**Which of the crystals that contain oxygen has the wanted Young's modulus**

Calculations in SevenNet 0.13.0 with SevenNet-l3i5 give the Young's modulus of one candidate at a time. The search covers 13 crystals that contain oxygen. The target is 160 GPa, within 6 GPa. Earlier calculations give the formation energy of each candidate. The table lists them.

<table>
<tr><th>candidate</th><th>structure</th><th>formation energy (eV/atom)</th></tr>
<tr><td>In2CdSiO6</td><td>R-3</td><td>-1.6844</td></tr>
<tr><td>BaTiSnPbO6</td><td>Ama2</td><td>-2.2173</td></tr>
<tr><td>CuBiO3</td><td>R-3c</td><td>-0.7493</td></tr>
<tr><td>BaSrLa2Cu2B2O10</td><td>P4</td><td>-2.4798</td></tr>
<tr><td>Ti3GaO6</td><td>R3</td><td>-2.5861</td></tr>
<tr><td>BaSr2Ru3O9</td><td>Cmmm</td><td>-1.7221</td></tr>
<tr><td>LaGdCuO4</td><td>Cmcm</td><td>-2.6364</td></tr>
<tr><td>ZnCdO2</td><td>R3m</td><td>-1.1697</td></tr>
<tr><td>Zr3GeO8</td><td>Immm</td><td>-2.8216</td></tr>
<tr><td>Sc4Se2SO3</td><td>C2</td><td>-2.3984</td></tr>
<tr><td>LiTa2AgO6</td><td>R32</td><td>-2.3243</td></tr>
<tr><td>TiSiO4</td><td>Pmn2_1</td><td>-2.7769</td></tr>
<tr><td>Sr4TiRuO8</td><td>Cmmm</td><td>-2.5722</td></tr>
</table>

Earlier results for crystals that contain oxygen show a trend. Those with a higher formation energy mostly have a lower Young's modulus. This guides the choice.

1. Candidate one is BaSrLa2Cu2B2O10. Its calculated Young's modulus is 97 GPa.
2. That is too low. So a crystal with a lower formation energy comes next: TiSiO4, whose formation energy is -2.7769 eV/atom. It gives 326 GPa.
3. The linear estimate is a formation energy of about -2.5615 eV/atom. Nearest among the rest is Sr4TiRuO8, with -2.5722 eV/atom. Its result is 157 GPa.

This is within the tolerance. It is the crystal we were looking for.